The question for Ga2O3 (C2/m) is at which biaxial strain in the (100) plane its band gap reaches 2.166 eV, within 0.010 eV. We answer it with WC calculations in GPAW. We did not relax the structures with the same method. They had been relaxed with r2SCAN before these calculations. The available settings are -2.4, -1.2, 0, +1.2 and +2.4 %, and any answer must come from this list.

The search begins at -2.4 %, with a result of 2.267 eV. The first run already used the setting at the end of the range, and its value came out too high. Only settings on one side remain, so the next run used -1.2 %, which gave 2.239 eV. Taking a straight line through the last two runs, we expect the target near +1.9 %. The run at +2.4 %, the nearest setting available, gives 2.013 eV. A straight line through the last two runs reaches the target at about 0.0 %. The nearest setting available is 0 %, and it gives 2.165 eV. That meets the target of 2.166 eV within the tolerance, which ends the search after four runs.

For reference, all of these runs are collected in the following table in the order they were carried out.

\begin{tabular}{lr}
\hline
strain (\%) & band gap (eV) \\
\hline
-2.4 & 2.267 \\
-1.2 & 2.239 \\
2.4 & 2.013 \\
0 & 2.165 \\
\hline
\end{tabular}